The thickness of a film with (110) faces at which InP (zinc blende) reaches a target band gap

The aim is to find the thickness of a film with (110) faces that gives InP (zinc blende) a band gap of 2.51 eV, to within 0.05 eV. We run calculations with PBE0@PBE in GPAW to find it. The relaxation of the structures was done beforehand, with PBE. The runs are limited to 4.2, 8.4, 12.6 and 16.9 Å.

We begin with a run at 16.9 Å. It gives 2.13 eV. The search started at one end of the range, and the result was too low. That leaves only the settings on one side. I chose 12.6 Å for the next run. The result was 2.26 eV.

We moved in the right direction but did not reach the target. So we continue to 8.4 Å. The result is 2.50 eV. This result is within the tolerance. The search took three runs in total.